Identification of a crystal with a specified effective hole mass among crystals that contain fluorine

Among 8 crystals that contain fluorine, one with an effective hole mass of 0.528 mₑ, within 0.060 mₑ, is sought. The effective hole mass is calculated for one candidate at a time at the PBEsol level with VASP 6.6.1.

For each candidate, the minimum direct gap obtained in earlier calculations is summarised in the table below.

```
candidate            minimum direct gap (eV)
Cs2AgBiF6 (Fm-3m)                        3.3
Ba3Sc2O5F2 (I4/mmm)                      4.1
SrZnPF (P4/nmm)                          0.8
ScBSF4 (F-43m)                           1.9
Mg4H7F (Amm2)                            4.6
Rb2KInF6 (Fm-3m)                         5.5
RbBr2F (P4/mmm)                          1.6
AuF (I4_1/amd)                           0.4
```

Earlier results for crystals that contain fluorine show that a larger minimum direct gap mostly goes with a larger effective hole mass, and this trend is used to guide the choice of candidates.

RbBr2F is calculated first and gives 1.643 mₑ. The result lies above the target, and the next candidate is therefore AuF, whose minimum direct gap is smaller at 0.4 eV. A value of 0.509 mₑ is obtained. This result is within the tolerance, so this crystal was identified as the one sought.